This brief seeks the biaxial strain in the (0001) plane that brings the density of YRu3SiSn (P-6m2) to 8.045 g/cm³ within 0.020 g/cm³, using PET-OMat-S in UPET 0.3.1. Only the following settings can be calculated: 0, +1.2, +2.4 and +3.6 %.

Starting at 0 % gives 8.255 g/cm³.

So far the value is too high. It is known that stretching a crystal usually lowers its density. Accordingly, +2.4 % is tried next and gives 8.033 g/cm³.

This is within the tolerance, so the search ends.

Interpolation between the runs puts exactly 8.045 g/cm³ at about +2.27 %.